Shear strain between [0001] and [1-100] required for a given mean nearest-neighbour distance in NbMoN2 (P-6m2)

The shear strain between [0001] and [1-100] giving a mean nearest-neighbour distance of 2.18 Å ± 0.01 Å for NbMoN2 (P-6m2) is sought. Runs are made with r2SCAN in VASP. Runs are possible only at the following settings: 0, +2.25, +4.5 and +6.75 %.

A first run at 0 % gives 2.20 Å.

Since the first run, at the outermost setting, came out too high, the search is confined to the settings on one side of it. The next run, at +2.25 %, gave 2.18 Å. The result lies within the tolerance of the target, so the search was ended after two runs.